Which biaxial strain in the (10-10) plane gives AlAgS2 (P3m1) a density of 4.57 g/cm³, allowing 0.01 g/cm³? The answer comes from calculations with PBEsol, run in VASP. Runs can only be done at -1, -0.5, 0, +0.5 and +1 %. Nothing in between is available.

We start at 0 % and obtain 4.62 g/cm³. The value so far is too high. Since stretching a crystal usually lowers its density, the next run moves to +1 %, which gives 4.57 g/cm³. That is close enough to the target of 4.57 g/cm³, so the search stops here after two runs.